Using SIESTA with WC, 11 crystals of the Cu3Au type are screened one at a time for an elastic constant C12 of 23 GPa, within 4 GPa. Below are the candidates with their formation energy, obtained in earlier calculations.

```json
[
  {"candidate": "Pt3Ru", "formation energy (eV/atom)": 0.0643},
  {"candidate": "ZnAg3", "formation energy (eV/atom)": -0.0414},
  {"candidate": "VZn3", "formation energy (eV/atom)": -0.0736},
  {"candidate": "Pd3Ru", "formation energy (eV/atom)": 0.2023},
  {"candidate": "Fe3Au", "formation energy (eV/atom)": 0.1660},
  {"candidate": "FeAu3", "formation energy (eV/atom)": 0.2233},
  {"candidate": "NbZn3", "formation energy (eV/atom)": -0.1624},
  {"candidate": "BaIn3", "formation energy (eV/atom)": -0.3390},
  {"candidate": "Ag3Au", "formation energy (eV/atom)": -0.0448},
  {"candidate": "AgAu3", "formation energy (eV/atom)": -0.0474},
  {"candidate": "Ni3Pd", "formation energy (eV/atom)": 0.0430}
]
```

Guided by earlier results for crystals of the Cu3Au type, where a higher formation energy mostly came with a higher elastic constant C12, the search picks candidates accordingly. Run 1: AgAu3, with 167 GPa. The value is above target. A lower formation energy should help, so BaIn3 (formation energy -0.3390 eV/atom) was run next and gives 22 GPa. The crystal meets the requirement, so no further candidates are checked. Total: two runs.